**Finding a crystal with a chosen minimum optical phonon frequency among crystals that contain sulfur**

We search 11 crystals that contain sulfur for a minimum optical phonon frequency of 88.62 cm⁻¹, allowing 5.00 cm⁻¹ either way. One candidate at a time, the minimum optical phonon frequency is calculated with LDA in GPAW. Earlier calculations give us a starting point: the volume per atom of each candidate, shown in the table below.

| candidate | volume per atom (Å³) |
|---|---|
| Ba2SnS3 (P-3m1) | 28.52 |
| TiS (WC type) | 13.98 |
| CdHgTeS (P3m1) | 28.45 |
| MoSeS (P-3m1) | 18.09 |
| GeS (R3m) | 18.70 |
| NaCuS (P4/nmm) | 15.64 |
| Hg2SeS (P-4m2) | 26.32 |
| NaTiS2 (R-3m) | 16.92 |
| Al2SeS (R3m) | 22.29 |
| ZnBeS2 (P-4m2) | 16.09 |
| MgS (wurtzite) | 21.83 |

Earlier results show that, for crystals that contain sulfur, the minimum optical phonon frequency is mostly lower where the volume per atom is larger. This is the rule we use to pick candidates.

1. Our first calculation is for TiS, with a result of 357.02 cm⁻¹.
2. Too high. The next candidate should have a larger volume per atom, so we pick CdHgTeS, with 28.45 Å³, and get 23.10 cm⁻¹.
3. From a straight line through the previous two results, the target should sit at a volume per atom near 25.61 Å³. The best match left is Hg2SeS, whose volume per atom is 26.32 Å³, and it gives 21.74 cm⁻¹.
4. Here the rule of thumb did not hold, since Hg2SeS moved the result away from the target. The volume per atom is only part of the picture, and the search continues. We are too low, which points to a crystal with a smaller volume per atom. With 22.29 Å³, Al2SeS fits, and it gives 73.48 cm⁻¹.
5. Drawing a straight line through the last two results, we expect the target near a volume per atom of 21.11 Å³. The closest remaining candidate is MgS, at 21.83 Å³, which gives 84.62 cm⁻¹.

This is the crystal we were looking for.